Target ionisation energy within films that contain gallium

Among 11 films that contain gallium, one with an ionisation energy of 5.240 eV, within 0.040 eV, is sought. Each candidate gets its own PBE calculation in VASP 6.6.1. Mean nearest-neighbour distance of each candidate, from earlier calculations:

```
candidate           crystal structure   film  mean nearest-neighbour distance (Å)
Al5GaN6(10-10)                   P31m  4.7 Å                                1.837
Al3Ga2InSb6(10-10)               P31m  6.7 Å                                2.688
Ga4As3P(010)                       Cm  8.0 Å                                2.418
MgScGaO4(11-20)                   R3m  8.3 Å                                1.956
ScAl2Ga3N6(10-10)                P31m  4.9 Å                                1.866
GaInTe2(11-20)                   R-3m  4.3 Å                                2.898
AlGaIn2N4(11-20)                 P3m1  8.4 Å                                1.955
GaInSb2(11-20)                    R3m  9.1 Å                                2.731
AlGaIn2Sb4(11-20)                 R3m  6.8 Å                                2.753
GaInN2(11-20)                     R3m  8.5 Å                                1.978
Ga3SbAsP(11-20)                  P3m1  6.2 Å                                2.462
```

The choice follows earlier results for films that contain gallium: those with a larger mean nearest-neighbour distance mostly have a lower ionisation energy.

First candidate: Ga4As3P(010), with an ionisation energy of 5.052 eV.

That is below the target, so the next candidate should have a smaller mean nearest-neighbour distance: GaInN2(11-20), whose mean nearest-neighbour distance is 1.978 Å. It gives 5.221 eV.

The search ends here, with this crystal as the answer.